**Search among crystals of space group R-3m that contain cobalt for a target volume per atom**

Which of 8 crystals of space group R-3m that contain cobalt has a volume per atom of 14.5 Å³, within 0.2 Å³? The volume per atom is calculated with RPBE in SIESTA, one candidate at a time.

For every candidate, the mean atomic mass is known in advance:

| candidate | mean atomic mass (u) |
|---|---|
| MnCoO2 | 36.5 |
| Ta7Co6 | 124.6 |
| CoAgO2 | 49.7 |
| CoO | 37.5 |
| CoNiO2 | 37.4 |
| CoAg2O2 | 61.3 |
| Nb7Co6 | 77.2 |
| LiCoO2 | 24.5 |

In earlier results for crystals of space group R-3m that contain cobalt, crystals with a higher mean atomic mass mostly show a larger volume per atom, and the candidates are chosen accordingly. For the first candidate, MnCoO2, the result is 10.5 Å³. Too low. Next comes CoAg2O2, whose mean atomic mass is higher at 61.3 u, and it gives 12.8 Å³. Drawing a straight line through the last two results points to a mean atomic mass of about 79.6 u. Nb7Co6, with 77.2 u, is nearest among those left and gives 14.6 Å³. The search is complete, since this crystal's result is within the tolerance.